The following runs, performed with PET-MAD-S 1.6 in UPET 0.3.1, seek the biaxial strain in the (0001) plane that brings the maximum zone-centre phonon frequency without LO shift of Ti (hcp) to 196.39 cm⁻¹, with a tolerance of 0.50 cm⁻¹. Calculations are available only at the following settings: -1.6, -0.8, 0, +0.8 and +1.6 %.

The first run, at 0 %, gives 190.66 cm⁻¹. The value is too low, and one run alone does not indicate how the setting should change. A second calculation at -1.6 % yields 186.08 cm⁻¹.

A linear estimate based on the last two results places the target near +2.00 %. The closest setting that can be used is +1.6 %, and it yields 196.20 cm⁻¹. The deviation from the target is within the tolerance, and the search stops here.